### Search over biaxial strain in the (111) plane for the minimum direct gap of LaAlO3 (cubic perovskite)

The biaxial strain in the (111) plane giving LaAlO3 (cubic perovskite) a minimum direct gap of 3.43 eV (within 0.03 eV) is sought. Each run uses PBEsol in FLEUR. Structures relaxed beforehand with PBE. Runs are available only at 0, +1.5, +3 and +4.5 %.

Run 1, at 0 %: 3.51 eV.
Result of the first run is above the target. That run already sat at the limit of the range, so the search can only move one way. +1.5 % gives 3.37 eV.
Neither 0 % nor +1.5 % gives a value within tolerance, although the target of 3.43 eV lies between the two results and no setting exists between them. +1.5 % is nearer, at 3.37 eV. Interpolated setting for the target: about +0.9 %.